**Choosing among crystals that contain titanium by their densities of states near the Fermi level**

Which of 12 crystals that contain titanium has a density of states near the Fermi level of 0.67 states/eV per atom, within 0.03 states/eV per atom? The density of states near the Fermi level is calculated with PBE in VASP, one candidate at a time.

For each candidate the mean nearest-neighbour distance is already known from earlier calculations:

| candidate | structure | mean nearest-neighbour distance (Å) |
|---|---|---|
| Ti2NiPt3Si2 | Pm | 2.451 |
| Ba2TiMoO6 | Fm-3m | 2.191 |
| Ba2TiRuO6 | C2/m | 2.143 |
| TiAlNiIr | P4mm | 2.578 |
| BaTiO2 | R3m | 2.081 |
| NdTiSO2 | P4/mmm | 2.235 |
| Sr2TiNbO6 | P4/mmm | 2.149 |
| TiTaMo2 | P2/m | 2.725 |
| TiTaAl6 | P4/mmm | 2.721 |
| SrTi2Si2 | P-3m1 | 2.719 |
| HfTiNbN3 | P3m1 | 2.184 |
| KTiSeO | Pmm2 | 2.275 |

The choice is guided by earlier results for crystals that contain titanium, in which a larger mean nearest-neighbour distance mostly comes with a higher density of states near the Fermi level. Our first choice is KTiSeO, and its density of states near the Fermi level is 0.46 states/eV per atom. The result is below the target. We therefore turn to a crystal with a larger mean nearest-neighbour distance, namely Ti2NiPt3Si2 (2.451 Å), and obtain 0.68 states/eV per atom. Its value matches the target of 0.67 states/eV per atom within the tolerance, and the search stops after two runs.